**Screening crystals that contain sulfur for a target refractive index**

Out of 12 crystals that contain sulfur, one is sought whose refractive index equals 2.474 within 0.030. The refractive index is computed candidate by candidate with PBEsol in VASP. The minimum direct gap of every candidate is known from earlier calculations. The following table collects these values.

| candidate | minimum direct gap (eV) |
|---|---|
| ZnS (zinc blende) | 2.1 |
| Na3AsS4 (P-43m) | 2.8 |
| Mg4TeS3 (Cm) | 1.9 |
| AlGaS3 (Cc) | 2.2 |
| Mg3ZnS4 (C2/m) | 1.9 |
| MgCd3SeS3 (R3m) | 1.3 |
| Li3NbS4 (P-43m) | 3.1 |
| Mg3Se2S (I-4m2) | 2.7 |
| Mg3ZnS4 (P-43m) | 2.9 |
| Hf2SN2 (P-3m1) | 1.9 |
| Mg6TeSO12 (R-3) | 3.0 |
| ZnBeS2 (I-42d) | 3.0 |

Among crystals that contain sulfur, a larger minimum direct gap mostly goes with a smaller value of the refractive index, according to earlier results. The search uses this relation.

The first candidate is Mg3ZnS4 (C2/m). Its refractive index comes out as 2.519.

The result is above the target. Moving to a larger minimum direct gap leads to ZnS, whose minimum direct gap is 2.1 eV. The calculation gives 2.462.

It meets the target of 2.474 within the tolerance. The search ends after two runs.